Screening films with (001) faces for one particular ionisation energy

Which of 13 films with (001) faces has an ionisation energy of 7.437 eV, within 0.100 eV? The ionisation energy is calculated with PBEsol in Quantum ESPRESSO, one candidate at a time.

For each candidate, the mean nearest-neighbour distance comes from earlier calculations. They are listed below.

| candidate | crystal structure | film | mean nearest-neighbour distance (Å) |
|---|---|---|---|
| ZrHfO4(001) | P2_1/c | 8.0 Å | 2.0116 |
| ZrTiO4(001) | P2/c | 10.2 Å | 1.9276 |
| BiVO4(001) | I4_1/a | 5.8 Å | 1.8090 |
| ZrGeO4(001) | I4_1/a | 5.3 Å | 1.8318 |
| Sc2InN3(001) | – | 10 Å, Sc at the surface | 2.1362 |
| CaCl2(001) | Pnnm | 4.1 Å | 2.5986 |
| CaMoO4(001) | – | 8 Å, O at the surface | 1.8722 |
| HfSO(001) | P2_13 | 8.4 Å | 2.1429 |
| CaSe(001) | rock salt | 14.7 Å | 2.9045 |
| ScNbO4(001) | P2/c | 10.1 Å | 1.9156 |
| SrZrO3(001) | Pnma | 11.5 Å | 2.1122 |
| BiS2(001) | C2/m | 22.0 Å | 2.4437 |
| PbI2(001) | rutile | 4.7 Å | 2.9562 |

Earlier results for films with (001) faces show a pattern. Those with a larger mean nearest-neighbour distance mostly have a lower ionisation energy. That helps steer the search.

The search opens with Sc2InN3(001). Its ionisation energy is 3.814 eV. The result falls short. We turn to a crystal with a smaller mean nearest-neighbour distance: ZrGeO4(001), at 1.8318 Å. Its result is 7.438 eV. That result is close enough to the target of 7.437 eV. The search ends with this crystal.